# Finding the pressure that gives BaHg (CsCl type) a chosen density

Here the pressure serves as the setting to be tuned. The goal is a density of 8.47 g/cm³ for BaHg (CsCl type), within 0.02 g/cm³, as calculated with AM05 in VASP 6.6.1. Each calculation must use one of the settings 0, 0.5, 1 and 1.5 GPa. Settings outside this list are not available.

A first calculation is made at 1 GPa. It yields 8.34 g/cm³. It is known that pressure raises the density. With the current value too low, this fixes the side on which the next setting lies. The run at 1.5 GPa gave 8.47 g/cm³. This value is within the tolerance. The search ends after two runs.